The task is to find the share of Se replaced by S at which Ga2AgAsSe2 (I-4m2) has a lattice parameter b of 5.65 Å. A deviation of 0.01 Å is allowed. Each run uses PET-OMat-S in UPET. The runs are limited to 0, 25, 50, 75 and 100 %.

The first run is at 25 %. It gives 5.69 Å. The value is too high. To find the direction, we try 0 %. This gives 5.74 Å. The last two runs give a linear estimate of about 45 %. The nearest available setting is 50 %. There we get 5.65 Å. This value is close enough to the target. No further runs are needed.